We want a crystal with a maximum gap near the Fermi level of 0.290 eV, to within 0.060 eV, from a list of 11 point defects in crystals that contain indium. The calculations, with PBEsol in VASP 6.6.1, go one candidate at a time.

The table below gives the distance to the site's neighbours for each candidate, taken from earlier calculations.

```
candidate	crystal structure	defect	mean distance to neighbours (Å)
In2CdSe4	P-42m	Ag-doped, cell of 28 atoms	2.5836
ScInN2	Pmm2	Sn-doped, cell of 24 atoms	2.2499
AlGaIn2P4	P-4m2	25% Sn	2.5479
Ga3InO6	R3	8.33% Zn	2.0704
AlInSbAs	Pmm2	12.5% Ge	2.5480
GaInAsP	Cm	11.1% Se	2.6688
AlInAs2	R3m	Zn-doped, cell of 32 atoms	2.4723
Y2Sc2InN5	R3m	Pb-doped, cell of 40 atoms	2.3463
InBiO3	R32	12.5% Zn	2.1962
Sc2InN3	Immm	Hf-doped, cell of 30 atoms	2.2144
Sc2AlInN4	I4/mmm	O-doped, cell of 32 atoms	2.2764
```

Previous results for point defects in crystals that contain indium point to a pattern. Those with a larger distance to the site's neighbours tend to have a smaller maximum gap near the Fermi level, and this pattern steers the search.

1. We start with Zn-doped AlInAs2. Its maximum gap near the Fermi level is 0.452 eV.
2. To bring the value down toward the target, we take AlGaIn2P4 with 25% Sn, with a larger distance to the site's neighbours of 2.5479 Å. Its result is 1.030 eV.
3. Against expectation, the result for AlGaIn2P4 with 25% Sn is further from the target than before. The distance to the site's neighbours is only part of the story, and the search proceeds. To bring the value down toward the target, we take GaInAsP with 11.1% Se, with a larger distance to the site's neighbours of 2.6688 Å. Its result is 0.310 eV.

With this, the target of 0.290 eV is met within the tolerance, and the search among the crystals is over.